Calculations with LDA+SOC in GPAW 26.7.0 are used to identify which of 9 crystals that contain selenium has a minimum direct gap of 0.467 eV, within 0.050 eV. The candidates are treated one at a time. The crystal structures used here had previously been relaxed with r2SCAN+D3(BJ).

The table below lists the candidates together with their mean atomic masses, which are already known.

| candidate | structure | mean atomic mass (u) |
|---|---|---|
| AlSe | R3m | 52.98 |
| Ga2SeS | P6_3mc | 62.62 |
| ZrSe3 | P2_1/m | 82.03 |
| SeO2 | Aea2 | 36.99 |
| GaInSe2 | P-6m2 | 85.62 |
| GaSe | P6_3/mmc | 74.35 |
| Mo2SeS3 | Pm | 61.18 |
| HfPtSe2S2 | Pm | 99.27 |
| GaSe | R3m | 74.35 |

Earlier results for crystals that contain selenium show that those with a higher mean atomic mass mostly have a smaller minimum direct gap. This guides the choice of candidates.

For Mo2SeS3, the first candidate, the calculated minimum direct gap is 1.400 eV.

With the value too high, GaInSe2 is chosen next for its higher mean atomic mass of 85.62 u. Its result is 0.351 eV.

A straight line through the last two results puts the target at a mean atomic mass of about 82.92 u. Of the remaining candidates, ZrSe3 comes nearest (82.03 u), and it gives 0.480 eV.

This crystal is therefore the one sought, and the search ends.